Among 12 crystals that contain niobium, we look for one with a formation energy of -1.003 eV/atom, to within 0.100 eV/atom. Each candidate is calculated in turn with revPBE, using GPAW. The table below lists the known mean atomic mass of each candidate.

```
candidate  structure  mean atomic mass (u)
Li2TaNbO6         R3                  38.4
KNbSe3           R3m                  73.8
TaNb3          Pm-3n                 114.9
NbMo2          P-3m1                  94.9
TaNb3          Fm-3m                 114.9
KNbO3            R3m                  36.0
NbP        rock salt                  61.9
TiNbC           P3m1                  50.9
NbP          WC type                  61.9
KNbS3            R3m                  45.6
NbCu       CsCl type                  78.2
Ta2Nb          P-3m1                 151.6
```

For crystals that contain niobium, earlier results suggest that where the mean atomic mass is higher, the formation energy is mostly higher as well. That points us toward the next candidate. The first candidate is TaNb3 (Fm-3m), and its formation energy comes out as -0.001 eV/atom. We are above the target, so we move to a lower mean atomic mass and take KNbSe3 (73.8 u). The result is -0.762 eV/atom. Since the value is too high, we pick a candidate with a lower mean atomic mass. That is NbP (rock salt), at 61.9 u, which yields -0.620 eV/atom. The result for NbP (rock salt) went against the rule of thumb, away from the target. This shows the mean atomic mass is not the whole story, and the search continues. Since the value is too high, we pick a candidate with a lower mean atomic mass. That is KNbS3, at 45.6 u, which yields -0.932 eV/atom. So this is the crystal in question, and no further candidates need to be checked.